From a set of 13 crystals that contain mercury, a crystal with a band gap of 2.335 eV, allowing a deviation of 0.050 eV, is to be found. Each candidate is calculated individually in GPAW at the PBE0@PBE level. The geometries are those obtained from an earlier relaxation with r2SCAN. The following table gives the known mean atomic mass of every candidate.

| candidate | mean atomic mass (u) |
|---|---|
| Zn2Cd9HgS12 (Cm) | 72.0 |
| Mg2ZnCdHg2Te6 (Pmn2_1) | 116.1 |
| HgSe (P3_221) | 139.8 |
| MgHgTe2 (R3m) | 120.0 |
| MgHgS2 (R3m) | 72.3 |
| CaCdHg6S8 (P-42m) | 100.8 |
| MgCdHgTe3 (P3m1) | 120.0 |
| MgZnHgTe3 (Imm2) | 112.2 |
| MgCd4HgS6 (Cm) | 72.2 |
| MgHgSe2 (R3m) | 95.7 |
| Zn3HgTe4 (P3m1) | 113.4 |
| Mg5HgS6 (P3m1) | 42.9 |
| MgCdHgS3 (P3m1) | 72.2 |

Earlier results for crystals that contain mercury show that those with a higher mean atomic mass mostly have a smaller band gap. This is used to guide the choice of candidates.

As the first candidate, Mg5HgS6 is calculated, and its band gap comes out as 3.059 eV. This result is above the target, so a crystal with a higher mean atomic mass is taken next: MgHgSe2, whose mean atomic mass is 95.7 u. It gives 1.705 eV. Drawing a straight line through the last two points, the target should sit near a mean atomic mass of 71.1 u. Zn2Cd9HgS12 is nearest among those left, with 72.0 u, and comes out at 2.801 eV. A linear estimate from the last two results places the target near a mean atomic mass of 82.1 u. The closest remaining candidate is MgHgS2, at 72.3 u, which yields 2.339 eV. The search ends here, since this crystal reaches the target of 2.335 eV within the tolerance after four runs.